The task is to tune the biaxial strain in the (001) plane for InP (zinc blende) until its volume per atom is 26.188 Å³, give or take 0.030 Å³. Each run is a PBE calculation in VASP. Only -1, -0.5, 0, +0.5 and +1 % can be used as settings.

Starting at −0.5 % gives 26.318 Å³.

The value so far is too high. Since stretching a crystal usually gives it more volume, the next setting is −1 %. It gives 26.190 Å³. This is within the tolerance. The search ends after two runs.